### Selection of crystals of space group P4/mmm by volume per atom

Which of 12 crystals of space group P4/mmm has a volume per atom of 13.50 Å³, within 1.00 Å³? The volume per atom is calculated for one candidate at a time with r2SCAN+D3(BJ) in the unnamed plane-wave code. The candidates, with their known mean atomic mass:

```
candidate  mean atomic mass (u)
ZrTiN2                    41.78
Ca2TaTlO6                 56.15
NbRh                      97.91
SrZrSeO2                  57.96
ScAlN2                    24.99
SrZrAl2O6                 32.88
InAg6Sn                  110.09
Cs2AuPBr6                 97.32
Cs2AuPI6                 125.52
BaSrTi2O6                 41.67
SrZrTeO2                  67.69
SrCaSbI                   94.09
```

Earlier results for crystals of space group P4/mmm show that those with a higher mean atomic mass mostly have a larger volume per atom, which guides the choice of candidates. The first calculation, of SrZrTeO2, yields 21.06 Å³. The value is too high. BaSrTi2O6 is calculated next, because its mean atomic mass of 41.67 u is lower. The result is 12.22 Å³. From the last two results, a linear estimate gives a mean atomic mass of about 45.44 u. The closest candidate left is ZrTiN2 (41.78 u), which gives 10.80 Å³. ZrTiN2 moves the result away from the target, so more than mean atomic mass matters. Since the value is too low, Ca2TaTlO6 follows, with its higher mean atomic mass of 56.15 u. The result is 13.96 Å³. The search ends here, as this crystal fulfils the requirement.